Searching crystals that contain zinc for a wanted band gap

We search 10 crystals that contain zinc for one with a band gap of 3.319 eV, allowing 0.100 eV either way. Each candidate is calculated on its own, with r2SCAN in VASP. A different method, PBEsol, was used earlier to relax the crystal structures. We already have the mean atomic mass for all candidates, as listed here:

```
candidate            mean atomic mass (u)
ZnSiBi2 (P4/mmm)                   127.86
ZnHg2Pd (Pmm2)                     143.25
Mg3ZnCd4Te8 (I-4m2)                100.55
Zn3CdSe4 (Pm)                       78.05
Zn2Be3Cd2S7 (R3m)                   43.36
Ti2Zn (I4/mmm)                      53.70
MgZnO2 (R-3m)                       30.42
Ti2ZnPd (P4/mmm)                    66.88
Zn2Sb (P4/nmm)                      84.17
V2ZnCdO7 (C2/m)                     35.61
```

Here is a helpful pattern from earlier results: among crystals that contain zinc, the band gap mostly falls as the mean atomic mass rises. So we let the mean atomic mass guide our choice.

We begin with ZnHg2Pd, and the result is 0.000 eV. Since the result is too low, the next candidate should have a lower mean atomic mass. We take Zn2Be3Cd2S7 (43.36 u) and get 2.293 eV. That is too low, so next we try a crystal with a lower mean atomic mass: MgZnO2, whose mean atomic mass is 30.42 u. It gives 3.337 eV. This crystal meets the target of 3.319 eV, so no more candidates need to be checked. In total the search took three runs.